Which biaxial strain in its plane brings the band gap of HfSeS (single layer) to 1.497 eV, within 0.010 eV, can be answered with rSCAN calculations in GPAW 26.7.0, and that is what was done here. We can run the calculation at 0, +0.75, +1.5 and +2.25 % and at no other setting.

The search begins at 0 %, which gives 1.222 eV. The first run used the setting at the very end of the range, and its result was too low, so the search continued with the settings on the only side left, beginning with +1.5 %. It gave 1.411 eV. Following a linear estimate based on the last two runs, the target lies near +2.18 %. The nearest available choice, +2.25 %, gives 1.498 eV. That is within the tolerance of the target, so the search stops here.